The search covered 8 carbon interstitials, and the aim was a defect formation energy of 3.624 eV, within 0.200 eV. The defect formation energy was obtained for each candidate in turn with LDA in the unnamed code. Earlier calculations had already given the maximum shift of a host atom for every candidate. These values are collected below.

| candidate | crystal structure | defect | max. shift of a host atom (Å) |
|---|---|---|---|
| Pd | fcc | C interstitial, cell of 28 atoms | 0.054 |
| WMoN2 | P3m1 | C interstitial, cell of 37 atoms | 1.102 |
| Nb2MoN3 | Cmcm | C interstitial, cell of 37 atoms | 0.678 |
| WSi2 | I4/mmm | C interstitial, cell of 28 atoms | 0.234 |
| TiAg | P4/nmm | C interstitial, cell of 33 atoms | 0.221 |
| Al4C3 | R-3m | C interstitial, cell of 29 atoms | 0.672 |
| MnCoNi3Pt3 | P-4m2 | C interstitial, cell of 33 atoms | 0.132 |
| Nb3Sb | P4_2/mmc | C interstitial, −2.4% biaxial strain in the (001) plane, cell of 33 atoms | 0.328 |

Among carbon interstitials, a larger maximum shift of a host atom had mostly gone with a higher defect formation energy in earlier results. The choice of candidates followed this trend.

1. The search began with the C interstitial in Pd, which gave 0.570 eV.
2. Too low a value led to the C interstitial in Al4C3, whose maximum shift of a host atom of 0.672 Å was larger. The calculation gave 3.561 eV.

With this, the crystal in question had been found, and the search concluded.